At what share of Sn replaced by Al does TiWSn4 (Fdd2) have a density of 5.815 g/cm³, within 0.200 g/cm³? PBEsol runs in VASP are used to find out. The available settings are 0, 25, 50, 75 and 100 %, and nothing in between can be run.

A first calculation at 75 % returns 6.203 g/cm³. The value exceeds the target. To find the direction, a second run is made at 25 %. Result: 8.464 g/cm³. The last step went the wrong way. Next comes 100 %, on the other side. It gives 5.126 g/cm³. Between 75 % and 100 %, two neighbouring settings, the result passes 5.815 g/cm³. Neither is close enough. 75 % is nearest, with 6.203 g/cm³. By a straight line, the target would be reached at about 84 %.